The search covers 14 crystals of four elements. The target is a minimum optical phonon frequency of 74.08 cm⁻¹ with a tolerance of 4.00 cm⁻¹, and each candidate is calculated singly with MACE-MPA-0 in MACE.

The bulk modulus of every candidate is known from earlier calculations. The following table collects these values.

| candidate | structure | bulk modulus (GPa) |
|---|---|---|
| YSc2In2N5 | R-3m | 158.5 |
| ScZn4AlO7 | P6_3/mmc | 154.6 |
| La3Ge2N3O4 | Immm | 156.2 |
| InAu2Sn2Sb | P-4m2 | 64.5 |
| Na2NbOsO6 | R-3 | 135.8 |
| Hf3TiCN3 | I4mm | 287.4 |
| In4SbP2N | R3m | 61.5 |
| ScTaGe2O6 | Amm2 | 93.3 |
| SrLiIn3P4 | P-43m | 53.5 |
| Ti6AlGaC2 | P4/mmm | 159.2 |
| Hf4Cr2BN | P-3m1 | 97.7 |
| CrFeB7C | Pm | 246.3 |
| KFeNiAs2 | I-4m2 | 41.9 |
| TaAlCo5Ru | Pmm2 | 198.5 |

In crystals of four elements, the minimum optical phonon frequency has mostly increased with the bulk modulus in earlier results. The search relies on this tendency when choosing candidates.

For the first candidate, SrLiIn3P4, the minimum optical phonon frequency is 51.31 cm⁻¹.

This result is too low. A crystal with a higher bulk modulus is taken next. This is ScTaGe2O6, with a bulk modulus of 93.3 GPa, and it gives 73.13 cm⁻¹.

This is the crystal that was looked for. No further candidate needs to be examined.